Using tblite 0.8.0 with GFN1-xTB, we looked for the biaxial strain in the (100) plane at which Ga3AlAs4 (Pmm2) attains a volume per atom of 22.8 Å³, accepting results within 0.1 Å³. Runs are available at -2, -1, 0, +1 and +2 % and at no other settings.

The first run, at +2 %, gives 24.1 Å³. The value so far is too high. Since stretching a crystal usually gives it more volume, the next run moved to 0 %, which gave 23.4 Å³. The linear estimate based on the last two runs is about -1.7 %. Running at -2 %, the nearest setting on offer, gives 22.8 Å³. This meets the target of 22.8 Å³ within the tolerance, which concludes the search.